The goal is to find, among 11 crystals of four elements, a crystal with an effective electron mass of 0.404 mₑ. A deviation of 0.010 mₑ is accepted. The effective electron mass of each candidate is computed separately with PBE in CP2K. Before these calculations, all structures had been relaxed with PBEsol. Earlier calculations give the band gap for every candidate. The following table lists them.

```
candidate   structure  band gap (eV)
Li2TaNbO6       Fm-3m           2.06
Sr3ZrHf2O9      P-3m1           3.61
BaSrZr2O6         R3m           3.29
LiCd5O3F5         R3m           0.91
MgZn3Si4N8         P1           3.52
Mg2SiGeO6          R3           4.62
Hf2SiGeO8       I-4m2           4.86
ScTaGe2O6      P4/mmm           0.81
ZrTiGe2O6       Fm-3m           1.70
Al2Ga3InN6       P31m           2.17
La2ScInO6       Fm-3m           2.39
```

The choice of candidates follows a trend seen in earlier results for crystals of four elements. In these, a larger band gap usually comes with a larger effective electron mass.

First, MgZn3Si4N8 is calculated. The result is 0.345 mₑ. The result falls short of the target. So we choose Mg2SiGeO6, whose band gap is larger at 4.62 eV. Its result is 0.402 mₑ. This matches the target of 0.404 mₑ within the tolerance. It is the crystal that was sought.